## Target lattice parameter a of Cu (fcc) by varying the pressure

Question: which pressure gives Cu (fcc) a lattice parameter a of 3.6316 Å, to within 0.0050 Å? Runs with VASP at the PBE level settle it. Runs are available only at 0, 4, 8, 12 and 16 GPa.

First result: 3.5231 Å, at 16 GPa. With the value too low and given that pressure usually shortens the lattice parameters, the search continues at 8 GPa: 3.5714 Å.

From a straight line through the last two runs, the estimate is -2.0 GPa. The run at 0 GPa, nearest to it, gives 3.6325 Å. That matches 3.6316 Å within tolerance, so the search stops here, after three runs.